## Search among crystals that contain carbon for a target density

Among 10 crystals that contain carbon, the one with a density of 12.932 g/cm³, within 0.400 g/cm³, is sought. The density is calculated with SevenNet-0 in SevenNet for one candidate at a time. The mean atomic mass of each candidate is already known and is listed in the following table.

```
candidate,structure,mean atomic mass (u)
SiGe3C4,P-43m,36.75
SnGeSiC,P3m1,57.86
Si5Ge2SnC4,P3m1,37.70
MgScGaC2,P-4m2,32.60
Si2GeC,P6_3mc,35.20
W2MoC3,P-6m2,83.28
Si3CO8,P-4,18.69
Si3GeSn3Pb2C3,Cm,80.29
Ti2Cr2SiC3,P3m1,32.98
Ta6CN2,P312,125.08
```

Among crystals that contain carbon, earlier results show that the density is mostly higher where the mean atomic mass is higher. The candidates are chosen with this in mind.

For Si5Ge2SnC4, the first candidate, the calculated density is 4.364 g/cm³. This result is below the target, so a crystal with a higher mean atomic mass is taken next: Ta6CN2, whose mean atomic mass is 125.08 u. It gives 15.125 g/cm³. This result is above the target, so a crystal with a lower mean atomic mass is taken next: W2MoC3, whose mean atomic mass is 83.28 u. It gives 13.124 g/cm³. The target is thereby met within the tolerance, and this crystal is taken as the one looked for.